The aim was a volume per atom of 21.636 Å³ for Zr2PtS6 (P-31m), with a tolerance of 0.040 Å³, reached by varying the biaxial strain in the (0001) plane. All runs were done in Quantum ESPRESSO at the vdW-DF3-opt1 level. Runs were available for -1, 0, +1 and +2 %, and only for these.

At 0 %, the starting point, the result was 21.351 Å³. The result up to this point was too low, and stretching a crystal usually gives it more volume. The search accordingly moved to +2 %, where the value was 21.872 Å³.

A linear estimate from the last two runs put the target at about +1.1 %. The run was made at +1 %, the closest setting available, and gave 21.614 Å³. Since this met the target within the tolerance, the search was complete after three runs.